Here we search for one setting. What strain along [11-20] under uniaxial stress brings the mean nearest-neighbour distance of InGaZnO4 (R3m) to 2.0018 Å? We accept any result within 0.0005 Å. The runs use CP2K with optB88-vdW. The available settings are -4.5, -3, -1.5 and 0 %. No values in between can be computed here.

The first run is at 0 %. It gives 2.0120 Å. So far the value is too high. Since stretching a crystal usually moves its atoms apart, the search moves to −3 %. That run gives 2.0048 Å.

A linear estimate from the last two runs puts the target near −4.3 %. We take the closest setting we have, −4.5 %. The result is 2.0016 Å. This is close enough to the target of 2.0018 Å. We stop here.